**Finding the share of Bi replaced by Sb at which GaInBiAs (R3m) reaches a target mean nearest-neighbour distance**

We sought the share of Bi replaced by Sb at which the mean nearest-neighbour distance of GaInBiAs (R3m) reaches 2.548 Å, within 0.001 Å, using PBEsol calculations in the unnamed plane-wave code. Only the settings 0, 25, 50, 75 and 100 % are accessible in the present set of runs.

At 75 %, the initial calculation yields 2.553 Å. This is too high. Since one run does not show which direction to take, a second run was made at 50 %, giving 2.558 Å. Linear estimation from the last two results places the target near 100 %, so we ran 100 %, which yields 2.547 Å. No further settings were tried, as this value falls within the tolerance. The search thus required three runs.